Strain along [001] under uniaxial stress and the minimum direct gap of BaTiO3 (P4mm)

At which strain along [001] under uniaxial stress does the minimum direct gap of BaTiO3 (P4mm) equal 3.612 eV, within 0.020 eV? The question is answered by G0W0@LDA calculations in ABINIT 10.8.3. Structural relaxation preceded these calculations and was performed with PBE. No settings other than -4.5, -3, -1.5 and 0 % are accessible to calculation.

A first calculation at 0 % gives a value of 3.972 eV. At the limit of the range the value obtained was higher than required. The search therefore moves inward to -1.5 %, for which the calculation gives 3.874 eV. The straight line through the two most recent points crosses the target at about -5.5 %. A run at -4.5 %, the nearest available setting, gives 3.614 eV. This result lies within the tolerance, and the search ended.

The table below lists each run in the sequence in which it was performed.

\begin{tabular}{lr}
\hline
strain (\%) & minimum direct gap (eV) \\
\hline
0 & 3.972 \\
-1.5 & 3.874 \\
-4.5 & 3.614 \\
\hline
\end{tabular}